Target: longitudinal speed of sound of 8.573 km/s, tolerance 0.200 km/s, among 11 crystals of space group Cmcm. Longitudinal speed of sound is computed per candidate, using PBEsol in the unnamed code. Earlier calculations supply mean nearest-neighbour distance for all candidates, listed below.

| candidate | mean nearest-neighbour distance (Å) |
|---|---|
| ThIr | 2.886 |
| SrBiIO2 | 2.528 |
| SrBiClO2 | 2.456 |
| CaTeO4 | 1.907 |
| Ni2W | 2.513 |
| SrBiBrO2 | 2.484 |
| Al2SnO5 | 1.885 |
| Ti2AlO5 | 1.888 |
| BaZnO2 | 2.162 |
| MgAu2P | 2.587 |
| CoRu | 2.392 |

Among crystals of space group Cmcm, earlier results link a larger mean nearest-neighbour distance to a lower longitudinal speed of sound in most cases. The search uses this to pick the next candidate.

Ni2W is run first and gives 5.520 km/s. The result is below target, so Ti2AlO5, with a smaller mean nearest-neighbour distance of 1.888 Å, is next. It gives 8.705 km/s. This crystal meets the target within tolerance. The search stops here.